Which thickness of a film with (110) faces gives AlSb (zinc blende) an ionisation energy of 5.068 eV, within 0.004 eV? We answer this with r2SCAN calculations in VASP 6.6.1. Runs are available at 4.4, 8.8, 13.2 and 17.6 Å and at no other setting, so the answer must be one of these.

Our first setting is 8.8 Å. It gives 5.118 eV. The value lies above the target. A single run gives no direction, so we add a second run at 13.2 Å, which gives 5.078 eV.

We are moving toward the target, but too slowly. A run further on, at 17.6 Å, gives 5.068 eV. We are now within the tolerance, so no further run is needed. The search takes three runs in total.